To see at which pressure CdTe (zinc blende) attains a density of 5.93 g/cm³, within 0.03 g/cm³, we run a sequence of calculations with PET-MAD-S 1.6+D3(BJ) in UPET. It is worth stating the constraint explicitly: the only settings available for runs are 0, 1, 2 and 4 GPa.

The first calculation is done at 0 GPa. It gives 5.77 g/cm³. The value so far is too low. Since pressure raises the density, the next setting should lie on the side this indicates, and so we take 2 GPa, which gives 6.04 g/cm³. The straight line through the two most recent results crosses the target close to 1.2 GPa. So we run at 1 GPa, the nearest setting, and get 5.91 g/cm³. With this the target of 5.93 g/cm³ is reached within the tolerance, and the search ends after three runs.